Selection from crystals of space group I-42m by band gap

Candidates: 13 crystals of space group I-42m. Target: a band gap of 3.085 eV, within 0.100 eV. Method r2SCAN, code VASP, one candidate per run. The following table gives the known mean atomic mass of every candidate.

| candidate | mean atomic mass (u) |
|---|---|
| MgAg2SnSe4 | 84.3 |
| MgAg2SnS4 | 60.9 |
| Cu3BiTe4 | 113.8 |
| ZnGa2S4 | 47.6 |
| Al4CSN2 | 22.5 |
| BaTiAl2O6 | 33.5 |
| AlCd2AgS4 | 61.0 |
| ZrTi2GeO8 | 32.3 |
| Mo3P | 79.7 |
| Mg2InCuS4 | 44.4 |
| Zn2GaAgS4 | 54.6 |
| SrLaZr2O6 | 50.5 |
| MgAg2SnTe4 | 108.6 |

Among crystals of space group I-42m, a higher mean atomic mass mostly goes with a smaller band gap, according to earlier results. The search uses this.

Run 1 is Zn2GaAgS4. Its band gap is 2.029 eV. This is too low, so the next candidate has a lower mean atomic mass: ZrTi2GeO8, with 32.3 u. It gives 3.129 eV. With 3.129 eV, ZrTi2GeO8 meets the target after two runs.